Shear strain between [100] and [001] as a route to a target product of resistivity and mean free path in RuO2 (rutile)

Which shear strain between [100] and [001] gives RuO2 (rutile) a product of resistivity and mean free path of 13.80 ×10⁻¹⁶ Ω m², within 0.02 ×10⁻¹⁶ Ω m², is determined here by calculations with r2SCAN in the unnamed plane-wave code. Runs could be performed at 0, +1.12, +2.25 and +3.38 % and at no other settings.

Starting at 0 %, the value obtained is 14.25 ×10⁻¹⁶ Ω m². With the first run placed at the extreme end of the range and its result too high, the search could only move in one direction. +2.25 % was therefore tried next, giving 13.92 ×10⁻¹⁶ Ω m². On a straight line through the two latest results, the target falls at about +3.1 %, and the run at +3.38 %, the nearest available setting, gives 13.80 ×10⁻¹⁶ Ω m². The result falls within the tolerance, which concluded the search.